# Finding the share of Si replaced by C that gives Si3Ge (P-4m2) a chosen volume per atom

We want to know at which share of Si replaced by C the volume per atom of Si3Ge (P-4m2) reaches 13.5 Å³, within 0.6 Å³. We answer this with PBEsol calculations in GPAW. Runs are available at 0, 33.3, 50, 83.3 and 100 % and at no other settings.

We begin at 33.3 % and obtain 15.3 Å³. Since the result is above the target and one run gives no direction, we add a run at 0 %, which yields 20.8 Å³. From the last two results, a linear estimate places the target at roughly 44 %. The run at 50 %, the nearest available setting, yields 13.2 Å³. With this result inside the tolerance, we stop after three runs.